We want the biaxial strain in the (001) plane at which Si5GeN8 (Pm) has a density of 3.62 g/cm³, to within 0.01 g/cm³. The runs below use PBEsol in VASP. For this question, the choice is limited to -3, -2, -1 and 0 %, since those are the only settings at which runs are possible.

Run 1 is at 0 % and yields 3.58 g/cm³.
At this point the result is too low. It is known that stretching a crystal usually lowers its density. Following that, the next run uses -2 %, and the value there is 3.67 g/cm³.
From a linear estimate through the last two points, the target should be reached at roughly -0.9 %. Running at the nearest setting, -1 %, gives 3.63 g/cm³.
This is acceptably close to the target of 3.62 g/cm³, so the search is complete.